Which of 9 crystals with the half-Heusler structure that contain antimony has a Grüneisen parameter of 1.607, give or take 0.007? To answer this, we calculate the Grüneisen parameter of one candidate after another, using PBEsol in VASP. For every candidate the shear modulus is known from earlier calculations, and the table below summarises these values.

```
candidate	shear modulus (GPa)
TiIrSb	67.95
LuNiSb	68.49
LuPdSb	49.95
VFeSb	64.14
TaRuSb	75.54
ZrCoSb	84.89
YNiSb	61.91
YPtSb	53.15
LuPtSb	55.02
```

Since earlier results for crystals with the half-Heusler structure that contain antimony show that those with a higher shear modulus mostly have a smaller Grüneisen parameter, we let the shear modulus guide our choice.

As a first candidate we take TaRuSb, which gives 1.624. The result lies above the target. Following the rule of thumb, we pick a crystal whose shear modulus is higher, namely ZrCoSb (84.89 GPa), and obtain 1.605. That makes this crystal the one sought, and no further candidates need to be checked.